# Steering GaGeBiS4 (I-4m2) towards a target volume per atom through the pressure

We set out to find which pressure gives GaGeBiS4 (I-4m2) a volume per atom of 22.010 Å³, within 0.030 Å³, by calculating with PBE in Quantum ESPRESSO. Any answer has to come from a short list, since runs are available at 0, 0.5, 1 and 1.5 GPa and nowhere in between.

At 0 GPa, the starting point, the result is 22.448 Å³.

At this point the value is too high. It is well established that pressure lowers the volume per atom, so 1 GPa is the sensible next step. It gives 22.017 Å³. The result is within the tolerance, so the search finishes after two runs.